For W2MoSi6 (C222), the share of Si replaced by Ge is sought at which the lattice parameter c comes to 6.670 Å, with a tolerance of 0.009 Å. The runs are PBE calculations performed in VASP 6.6.1. Only the settings 0, 16.7, 50, 83.3 and 100 % are accessible to the calculations.

A first calculation at 50 % gives 6.735 Å. This is too high, and a single run does not show in which direction to move. A second run is therefore made at 100 %, giving 6.816 Å. From a linear estimate based on the last two runs, the target lies at about 10 %. The next run is therefore made at 16.7 %, the nearest available setting, and gives 6.666 Å. Since this is within the tolerance, the search terminates here, having required three runs.